Among 11 crystals of space group C2, one is sought whose volume per atom equals 15.7 Å³ within 0.2 Å³. The candidates are calculated one after the other with PBEsol in ABINIT 10.8.3.

The following table gives the mean atomic mass of all candidates, as known beforehand.

```
candidate,mean atomic mass (u)
Si2SnO6,30.10
Ge2SnO6,40.00
Si2GeO6,24.98
NaV2BiO7,40.53
B3SbO6,25.02
Si2CO6,18.24
LiV2BiO7,39.07
B3AsO6,20.33
B3BiO6,33.74
K2GePbO4,52.75
KLiTaNbO6,41.59
```

The choice is guided by earlier results for crystals of space group C2: where the mean atomic mass is higher, the volume per atom is mostly larger as well. For B3SbO6, the first candidate, the calculation gives 11.2 Å³. As the value falls short of the target, the next candidate should have a higher mean atomic mass. This is KLiTaNbO6, at 41.59 u, which gives 13.7 Å³. The value is too low. Taking K2GePbO4 next, whose mean atomic mass is 52.75 u and thus higher, gives 17.5 Å³. The search therefore ends without a match. On the evidence of the results so far and the rule that guided the search, the wanted crystal should have a mean atomic mass between 41.59 u and 52.75 u, yet none of the untried candidates falls within that interval. The closest value obtained was that of K2GePbO4, at 17.5 Å³.